In this part I wanted to find out which of 13 films with (11-20) faces has a surface energy of 2.367 J/m², within 0.070 J/m². I calculated the surface energy for one candidate at a time with MACE-MPA-0+D3(BJ) in MACE.

The following table shows the mean nearest-neighbour distance of the candidates, as known from earlier calculations.

| candidate | crystal structure | film | mean nearest-neighbour distance (Å) |
|---|---|---|---|
| AlInAs2(11-20) | R3m | 4.2 Å | 2.4780 |
| Mg3ZnO4(11-20) | R-3m | 4.5 Å | 2.0594 |
| ZnTe(11-20) | wurtzite | 8.7 Å | 2.6164 |
| GaInN2(11-20) | R-3m | 4.7 Å | 2.1067 |
| GaIn2P3(11-20) | P3m1 | 8.1 Å | 2.4340 |
| Al2CS(11-20) | P3m1 | 3.5 Å | 1.9867 |
| LuGaO3(11-20) | R3c | 8.1 Å | 1.9394 |
| LiTaO3(11-20) | R3c | 10.4 Å | 1.9022 |
| AlGaInAs3(11-20) | P3m1 | 6.3 Å | 2.4689 |
| Al3P2N(11-20) | P3m1 | 7.2 Å | 2.0858 |
| TiSiC2(11-20) | P3m1 | 6.5 Å | 1.8472 |
| MgHgO2(11-20) | P3m1 | 6.7 Å | 2.0094 |
| LaAgO2(11-20) | P6_3/mmc | 5.8 Å | 2.1209 |

Since earlier results for films with (11-20) faces show that a larger mean nearest-neighbour distance mostly means a lower surface energy, I used the mean nearest-neighbour distance to decide where to look next.

The first candidate I calculated was Al3P2N(11-20), and its surface energy came out as 0.795 J/m². Since the result was below the target, I moved to a smaller mean nearest-neighbour distance and tried TiSiC2(11-20) (1.8472 Å), which gave 2.406 J/m². This crystal matches the target of 2.367 J/m² within the tolerance, which ended my search.